Target: a density of 3.89 g/cm³, within 0.20 g/cm³, among 9 crystals that contain carbon. Each candidate is calculated in turn with PBE in the unnamed plane-wave code. The mean atomic mass of every candidate is already known and is listed below.

```
candidate         mean atomic mass (u)
HfC (P3m1)                          95
Sr2TiC2 (P6/mmm)                    49
Sn2C3 (P-3m1)                       55
TaMo2C3 (I4mm)                      68
CaCu3C2 (I4/mmm)                    42
Y3C2 (Cmmm)                         58
ZrTi5C6 (Pmmm)                      34
PdC3 (Im-3m)                        36
Si4C (P6_3/mmc)                     25
```

For crystals that contain carbon, earlier results link a higher mean atomic mass to a higher density in most cases. The choice of candidates follows that trend.

Starting with HfC gives a density of 11.88 g/cm³. Next, PdC3, picked for its lower mean atomic mass of 36 u because the last value was too high. It returns 6.69 g/cm³. The value is above target. A lower mean atomic mass should help, so Si4C (mean atomic mass 25 u) was run next and gives 3.26 g/cm³. Drawing a straight line through the last two points places the target near a mean atomic mass of 27 u. ZrTi5C6 (34 u) is nearest among those left and gives 5.21 g/cm³. Search status: closed without a match. Based on the results so far and the rule guiding the search, the wanted crystal should have a mean atomic mass between 25 u and 34 u. None of the untried candidates falls in that range. The closest result was that of Si4C, at 3.26 g/cm³.